Which of 10 crystals that contain cadmium has a longitudinal speed of sound of 3.97 km/s, within 0.06 km/s? The longitudinal speed of sound is calculated for one candidate at a time with vdW-DF-cx in SIESTA 5.4.2.

Previous calculations have determined the mean nearest-neighbour distance of each candidate. These values are collected in the table below.

```
candidate      structure  mean nearest-neighbour distance (Å)
LiCdBi      half-Heusler                                2.951
RbCdSb            P4/nmm                                3.206
In2CdTe4             I-4                                2.831
CsCdSb            P4/nmm                                3.239
AlCdSbSe             R3m                                2.571
In2CdSiAs4         I-42m                                2.496
MgCdGe2P4            I-4                                2.416
In2CdSe4             I-4                                2.634
CdS               P6_3mc                                2.525
CdTe           rock salt                                3.022
```

In earlier results for crystals that contain cadmium, the longitudinal speed of sound mostly falls as the mean nearest-neighbour distance rises, so that a larger mean nearest-neighbour distance goes with a lower longitudinal speed of sound. The candidates are chosen accordingly. The first candidate is CsCdSb, with a calculated longitudinal speed of sound of 2.53 km/s. Because the value is too low, the search turns to In2CdTe4, which has a smaller mean nearest-neighbour distance (2.831 Å). The calculation gives 2.75 km/s. Since the value is too low, a candidate with a smaller mean nearest-neighbour distance is chosen next. This is MgCdGe2P4, whose mean nearest-neighbour distance is 2.416 Å, and its result is 5.33 km/s. From the last two points, a straight line predicts a mean nearest-neighbour distance of roughly 2.635 Å. The nearest remaining crystal is In2CdSe4, with 2.634 Å. It yields 3.22 km/s. The last two results, joined by a straight line, meet the target at a mean nearest-neighbour distance of about 2.557 Å. Of the remaining crystals, AlCdSbSe (2.571 Å) is closest. It gives 4.05 km/s. The search ends here without a match. Judging by the results so far and the rule that guided the search, the wanted crystal should have a mean nearest-neighbour distance between 2.571 Å and 2.634 Å, yet none of the untried candidates falls in that range. The closest result came from AlCdSbSe, at 4.05 km/s.